Finding the strain along [001] under uniaxial stress at which Zr2Hf4NbN7 (C2/m) reaches a set mean nearest-neighbour distance

I want the strain along [001] under uniaxial stress that brings the mean nearest-neighbour distance of Zr2Hf4NbN7 (C2/m) to 2.2360 Å, within 0.0005 Å, and I find it through PBE calculations in VASP 6.6.1. The workflow only runs at a fixed set of settings, so I can choose among -1.5, 0, +1.5 and +3 % and no other values.

The run at +3 % comes first and gives 2.2397 Å. At this point the result was too high. It is known that stretching a crystal usually moves its atoms apart, so the next run used +1.5 % and gave 2.2360 Å. That is within the tolerance, so the search stops here.